Finding the pressure that gives H7C11N (P2_1/c) a chosen effective electron mass

The effective electron mass of H7C11N (P2_1/c) is to be brought to 1.17 mₑ, within 0.02 mₑ, by a suitable choice of pressure. The calculations use r2SCAN+rVV10 in VASP. The calculations start from structures that had been relaxed beforehand with HSE06+D3. Runs are possible at 0, 1, 2 and 4 GPa, and not at any setting in between.

The result of the first run, at 0 GPa, is 1.56 mₑ. The search began at the edge of the available settings, where the result came out too high. This leaves one direction open, and the run with 1 GPa gives 1.39 mₑ. Following a straight line through the last two runs, the target lies near 2.3 GPa. The next run uses 2 GPa, the nearest setting, and gives 1.30 mₑ. A straight line through the last two runs reaches the target at about 3.4 GPa. The nearest available setting is 4 GPa, which gives 1.17 mₑ. The target, 1.17 mₑ, is reached within the tolerance, so the search ends.